For SnO (P4/nmm), the number of layers is sought at which the band gap comes to 0.46 eV (within 0.09 eV). The runs use PBE+D3(BJ) in GPAW. Only the settings 1, 2, 3 and 4 layers are available for runs.

Starting at 1 layer, the result is 3.03 eV.

With the first run at the edge of the range already too high, the remaining candidates all lie on one side. The next is 3 layers, with 0.49 eV. This matches the target of 0.46 eV within the tolerance, so the search ends after two runs.